Which biaxial strain in the (100) plane gives AuHO (Aem2) the wanted volume per atom

At what biaxial strain in the (100) plane does the volume per atom of AuHO (Aem2) come to 12.32 Å³ within 0.02 Å³? I determined this with CHGNet 0.3.0+D3(BJ) calculations in the chgnet package. The available runs cover -2.4, -1.6, -0.8 and 0 % and nothing in between.

I start at −1.6 % and get 12.09 Å³. With the value too low, I used what is known from physics: stretching a crystal usually gives it more volume. That pointed me to −0.8 %, and the run gave 12.22 Å³. A straight line through the last two runs reaches the target at about −0.18 %. The nearest setting available is 0 %, which gives 12.33 Å³. That is within the tolerance, so I ended the search here after three runs.